### Selecting from crystals that contain niobium by formation energy

There are 16 crystals that contain niobium to choose from. We want a formation energy of -3.148 eV/atom, with a tolerance of 0.080 eV/atom. Quantum ESPRESSO computes one candidate at a time with LDA.

The mean nearest-neighbour distances below are taken from earlier calculations, one per candidate.

```
candidate,structure,mean nearest-neighbour distance (Å)
ScNbSe4,P-6m2,2.62
Ti5NbN6,P-3m1,2.09
Nb6IrSn,Pm-3,2.59
TaNbWMo3,Cmm2,2.71
ZrHf2Nb3N6,P3m1,2.20
NbMo,CsCl type,2.75
Nb2Se5,I4/mmm,2.41
Nb2C,CdI2 type,2.17
NbAu2,I4/mmm,2.79
Li2NbOsSe6,R3,2.46
TiTa2NbO8,Cmm2,1.95
NbWMo,Fmm2,2.70
TaNbC,P3m1,2.17
NbVN2,P-6m2,2.09
NbAl3,I4/mmm,2.68
HfNb2CN2,P3m1,2.20
```

For crystals that contain niobium, mean nearest-neighbour distances and formation energies mostly rise together in earlier results. So a larger mean nearest-neighbour distance points to a higher formation energy. The choice follows this rule. The first calculation is for Li2NbOsSe6. It yields -0.520 eV/atom. This is too high. So a crystal with a smaller mean nearest-neighbour distance comes next. That is TiTa2NbO8, with a mean nearest-neighbour distance of 1.95 Å. It gives -3.130 eV/atom. This crystal meets the target of -3.148 eV/atom. The search stops here.